### Lattice parameter b of GaInSbAs (Pm) as a function of share of As replaced by P

The share of As replaced by P at which GaInSbAs (Pm) attains a lattice parameter b of 4.3730 Å, within 0.0060 Å, is sought through calculations with SevenNet-0 in SevenNet 0.13.0. Values exist only at 0, 33.3, 66.7 and 100 %, with no intermediate settings.

Run one, at 33.3 %, gives 4.3307 Å. The value is too low, and one run does not show which way to go, so 66.7 % is tried next: 4.2901 Å.

Since the value moved away from the target, 0 %, on the opposite side, is tried: 4.3704 Å. As this lies within the tolerance, no further runs are needed. The search took three runs.